The goal is a crystal with an effective electron mass of 1.1 mₑ, within 0.1 mₑ. The candidates are 14 crystals that contain cadmium. We compute them one after another with LDA in CP2K. Structural relaxation preceded these calculations and used PBE. Known values of the band gap, from earlier calculations, are listed for each candidate in the table.

| candidate | structure | band gap (eV) |
|---|---|---|
| MgCd4Te5 | Imm2 | 0.700 |
| Ti2MnCdO6 | R3 | 1.353 |
| Ca2ZnCdO4 | Pm | 1.359 |
| ZnCd5Se6 | R3 | 0.319 |
| AlIn3Cd2O8 | R-3m | 0.895 |
| Mg3CdGe4O8 | Pm | 1.252 |
| Cd3PbTe2Se2 | Pm | 0.812 |
| LaYCdO4 | I4mm | 0.628 |
| Ca2Zn2CdO5 | R3m | 0.859 |
| Cd4B3SbO10 | Cm | 1.627 |
| LaTlCdMoO6 | F-43m | 1.913 |
| MgZn2CdO4 | Pm | 0.569 |
| Cd2SeS | P3m1 | 0.343 |
| AlInCdO4 | Imma | 1.276 |

In earlier results for crystals that contain cadmium, a larger band gap usually accompanies a larger effective electron mass. Candidates are chosen with this in mind.

Ca2ZnCdO4 is calculated first. The result is 0.3 mₑ.

The result is too low. We therefore pick a crystal with a larger band gap: LaTlCdMoO6, at 1.913 eV. It gives 1.1 mₑ.

The target, 1.1 mₑ, is thus met by this crystal. In total the search took two runs.